**Search among crystals that contain antimony for a target effective electron mass**

Which of 11 crystals that contain antimony has an effective electron mass of 0.19 mₑ, within 0.03 mₑ? Candidates are run in turn with GLLB-SC in GPAW. Prior to these calculations, all structures had been relaxed with PBEsol.

The minimum direct gap of each candidate is known from earlier calculations and is listed below.

| candidate | minimum direct gap (eV) |
|---|---|
| NaSbF6 (Fm-3m) | 9.31 |
| Li3Sb (Fm-3m) | 3.47 |
| SbO2 (C2/c) | 3.68 |
| Al4Sb3As (Cm) | 1.74 |
| BiSbTe3 (C2) | 0.65 |
| Li3Sb (P6_3/mmc) | 2.70 |
| AlSb (zinc blende) | 2.65 |
| B3BiSbAs (P3m1) | 0.62 |
| Al3GaSb3As (Cm) | 1.05 |
| SrCdSbF (P4/nmm) | 1.14 |
| Mg3SbP (P3m1) | 1.98 |

In earlier results for crystals that contain antimony, minimum direct gaps and effective electron masses mostly moved in the same direction: a larger minimum direct gap, a larger effective electron mass. This trend guides the selection here. The first candidate is Li3Sb (P6_3/mmc). Its effective electron mass comes out as 0.30 mₑ. Too high. Moving to a smaller minimum direct gap, Mg3SbP (1.98 eV) is calculated and yields 0.33 mₑ. Against the rule of thumb, the result for Mg3SbP increased the distance to the target. Minimum direct gap does not account for everything, so further candidates are calculated. Since the result is above target, Al3GaSb3As is chosen for its smaller minimum direct gap of 1.05 eV. It gives 0.09 mₑ. Too low. Moving to a larger minimum direct gap, Al4Sb3As (1.74 eV) is calculated and yields 0.30 mₑ. A straight line through the two latest points meets the target near a minimum direct gap of 1.38 eV, so SrCdSbF (1.14 eV) is chosen. Result: 0.21 mₑ. This is the crystal that was looked for, and the search ends.